Searching among crystals of four elements for a crystal with a chosen bulk modulus

Among 8 crystals of four elements, one with a bulk modulus of 181.36 GPa within 6.00 GPa is sought. The calculations use SevenNet-l3i5+D3(BJ) in SevenNet 0.13.0, one candidate at a time.

Earlier calculations already provide formation energy for all candidates, summarised in this table.

```json
[
  {"candidate": "TiSnPb2O6 (P4/mmm)", "formation energy (eV/atom)": -1.9016},
  {"candidate": "CsNaI2O8 (R-3m)", "formation energy (eV/atom)": -0.7907},
  {"candidate": "BiSbBr2O2 (Imma)", "formation energy (eV/atom)": -1.2800},
  {"candidate": "ScAl2InO6 (R3)", "formation energy (eV/atom)": -2.8228},
  {"candidate": "MgZn3HgS5 (R3m)", "formation energy (eV/atom)": -0.8433},
  {"candidate": "AlGaCu2O4 (P-3m1)", "formation energy (eV/atom)": -1.7197},
  {"candidate": "HfZn2GeO6 (R3)", "formation energy (eV/atom)": -2.1326},
  {"candidate": "LaAlCu2O4 (C2/m)", "formation energy (eV/atom)": -2.0279}
]
```

Guiding the choice is a rule from earlier results for crystals of four elements: as formation energy rises, bulk modulus mostly falls.

The search begins with AlGaCu2O4, which gives 170.39 GPa.

The value lies below the target. A candidate with a lower formation energy is needed. LaAlCu2O4, at -2.0279 eV/atom, gives 118.24 GPa.

This moved away from the target. Clearly formation energy is not the only factor, as LaAlCu2O4 shows, and the search continues. Since the result is too low, ScAl2InO6 is chosen next for its lower formation energy of -2.8228 eV/atom, and it gives 179.84 GPa.

The search is complete after three runs, since this crystal meets the target.